## Sifting through films that contain germanium for a given ionisation energy

There are 8 films that contain germanium to choose from, and the target is an ionisation energy of 5.888 eV, within 0.100 eV. Each candidate gets its own HISS calculation in the unnamed plane-wave code. The structures themselves come from an earlier relaxation with HSE06.

The table below lists the band gap of each candidate, taken from earlier calculations.

| candidate | crystal structure | film | band gap (eV) |
|---|---|---|---|
| SrGeF6(110) | Fm-3m | 8.9 Å | 7.86 |
| Ag2GeTeS2(010) | Imm2 | 17.8 Å | 1.46 |
| Ca2Ge3O8(110) | C2/m | 15.4 Å | 5.83 |
| GeO2(10-11) | P3_121 | 3.4 Å | 3.02 |
| In2GeTe(110) | I-42d | 4.5 Å | 1.96 |
| GeN2(001) | Pa-3 | 7.0 Å | 2.72 |
| Ga2GeTe(110) | I-42d | 12.6 Å | 1.32 |
| K2Ge2Pb2O7(10-10) | P-3 | 15.0 Å | 4.25 |

Previous results offer a hint for films that contain germanium: where the band gap is larger, the ionisation energy is mostly higher too.

First up is GeO2(10-11), with a result of 8.629 eV. Since the value is above the target, Ga2GeTe(110) follows, its band gap of 1.32 eV being smaller. It returns 5.149 eV. A straight line through the last two results puts the target at a band gap of about 1.68 eV. Of the candidates left, Ag2GeTeS2(010) comes nearest (1.46 eV), and it gives 5.855 eV. This is the crystal the search was looking for, found after three runs.